Here we search for the biaxial strain in the (0001) plane that brings the density of ZrHfTi2N4 (R3m) to 7.978 g/cm³, to within 0.020 g/cm³. Each trial is a calculation with PBE in VASP. Only 0, +1, +2 and +3 % are available as settings for the runs, and any answer must be chosen from among them.

Our first calculation, at 0 %, yields 8.115 g/cm³. With a value that is too high, we can use what physics tells us to pick the next setting. In this case stretching a crystal usually lowers its density, which points toward +2 %, and that setting gives 7.917 g/cm³.

If we draw a straight line through the two most recent results, it meets the target near +1.4 %. We therefore run at +1 %, the closest available setting, and get 8.015 g/cm³. The target 7.978 g/cm³ lies between the results for +1 % and +2 %, which are neighbouring settings, yet neither result falls within the tolerance. The closer of the two is +1 %, with 8.015 g/cm³. A straight line between the two results would reach the target at about +1.4 %.